This search looks for the biaxial strain in the (010) plane that gives Cd3PbTe2Se2 (Pm) a volume per atom of 34.7 Å³, within 0.1 Å³. Each run is a calculation with PBE in VASP. The calculations could be run only at -2.4, -1.6, -0.8 and 0 %.

We start at 0 %. The result is 35.3 Å³. The result is too high. Basic physics says that stretching a crystal usually gives it more volume. This makes −1.6 % the sensible next setting. It returns 34.7 Å³. It lies within the tolerance of the target. No further run is needed.